Among 12 films with (010) faces that contain carbon, which one has an ionisation energy of 5.116 eV, within 0.060 eV? We calculate the ionisation energy one candidate at a time with PBEsol in GPAW 26.7.0. The earlier calculations give us the mean nearest-neighbour distance of every candidate, as the table shows:

| candidate | crystal structure | film | mean nearest-neighbour distance (Å) |
|---|---|---|---|
| Pt2GeCO2(010) | Pc | 10.8 Å | 1.657 |
| Ge5C3(010) | Cm | 5.0 Å | 1.882 |
| Si2Ge3C(010) | Cm | 3.6 Å | 2.014 |
| PbCO3(010) | Pnma | 10.3 Å | 1.527 |
| LiC(010) | Immm | 12.1 Å | 1.721 |
| Si3Ge4C(010) | Cm | 3.8 Å | 2.102 |
| Si3Ge3SnC(010) | Cm | 7.7 Å | 2.160 |
| Si2GeSnC2(010) | Cm | 6.9 Å | 1.971 |
| BaCSNCl(010) | P2_1/m | 9.2 Å | 1.953 |
| Si6GeC(010) | Cm | 3.7 Å | 2.062 |
| Si6Ge3C(010) | Cm | 3.8 Å | 2.139 |
| Si5C3(010) | Cm | 6.4 Å | 1.794 |

We lean on earlier results for films with (010) faces that contain carbon here, which show that those with a larger mean nearest-neighbour distance mostly have a lower ionisation energy.

1. Our first pick is BaCSNCl(010). It comes out at 5.715 eV.
2. We're above the target, so we pick Si6Ge3C(010), whose mean nearest-neighbour distance of 2.139 Å is larger. That gives 5.121 eV.

With that result, close to 5.116 eV, this crystal is the one the search was looking for.